Among 10 sheets that contain zirconium, the task is to find a crystal whose band gap is 4.99 eV to within 0.06 eV. The band gap is calculated with r2SCAN, in VASP, candidate by candidate. For each candidate, the mean nearest-neighbour distance from earlier calculations is as follows.

```
candidate,mean nearest-neighbour distance (Å)
ZrTiSn2Se4S4,2.5422
ZrHfS6,2.3293
ZrHf2TiS8,2.4893
Zr2Hf2Te3Se4S,2.6871
ZrTiS6,2.2893
ZrO2,2.1155
ZrHf3Se5S3,2.5962
ZrSn2Se5S,2.6589
ZrHfTeSe2S,2.6435
ZrHf2SnTe3Se4S,2.6816
```

In sheets that contain zirconium, as earlier results show, a smaller band gap mostly accompanies a larger mean nearest-neighbour distance. The search uses this as a guide. Candidate one is ZrHfS6: 1.48 eV. As the value is below the target, ZrO2 is chosen next for its smaller mean nearest-neighbour distance of 2.1155 Å. It yields 4.96 eV. That matches the target of 4.99 eV within the tolerance, so this is the crystal looked for, found after two runs.